The goal is a bulk modulus of 80 GPa, within 2 GPa. There are 10 crystals that contain phosphorus to choose from, and each is calculated with PET-OMAD-S in UPET only when needed. Earlier calculations give the volume per atom of each candidate, listed in the table below.

<table>
<tr><th>candidate</th><th>structure</th><th>volume per atom (Å³)</th></tr>
<tr><td>In2B2SbP3</td><td>Cmm2</td><td>19.1</td></tr>
<tr><td>SrRu2P2</td><td>I4/mmm</td><td>17.7</td></tr>
<tr><td>Ga2PN</td><td>R3m</td><td>15.5</td></tr>
<tr><td>AlIn5Sb4P2</td><td>P3m1</td><td>30.3</td></tr>
<tr><td>Al4GaIn3As2P6</td><td>Cm</td><td>22.8</td></tr>
<tr><td>Rb3Y2P3</td><td>R-3m</td><td>41.3</td></tr>
<tr><td>Na2InCuP2</td><td>P-4m2</td><td>19.5</td></tr>
<tr><td>CdGeP2</td><td>I-42d</td><td>22.1</td></tr>
<tr><td>Al2Ga6Sb2AsP5</td><td>Pm</td><td>22.4</td></tr>
<tr><td>AlTlPN</td><td>Pmc2_1</td><td>18.0</td></tr>
</table>

For crystals that contain phosphorus, the volume per atom and the bulk modulus mostly move in opposite directions in earlier results, with a larger volume per atom going with a lower bulk modulus. The choice below follows this.

1. First, Al2Ga6Sb2AsP5 is calculated, giving 68 GPa.
2. That is too low, so the next candidate should have a smaller volume per atom: In2B2SbP3, with 19.1 Å³. It gives 79 GPa.

The search among the candidates therefore ends with this crystal, whose result lies within the tolerance.